### Finding the biaxial strain in the (001) plane that gives TaC (rock salt) the wanted maximum zone-centre phonon frequency without LO shift

The question addressed here is at which biaxial strain in the (001) plane the maximum zone-centre phonon frequency without LO shift of TaC (rock salt) reaches 613.22 cm⁻¹, within 5.00 cm⁻¹, and calculations with UPET at the PET-OMat-S level are used to answer it. Calculations are available only at -3, -2, -1 and 0 %, so the answer has to be drawn from these settings.

The first run, at 0 %, gives 517.71 cm⁻¹. A value that is too low at the very end of the range leaves only the settings on one side to be tried, and the search accordingly moved to −1 %, where the result was 552.21 cm⁻¹. A straight line through the last two runs reaches the target at about −2.8 %, and the nearest available setting, −3 %, gives 614.71 cm⁻¹. This lies within the tolerance, and the search ended there.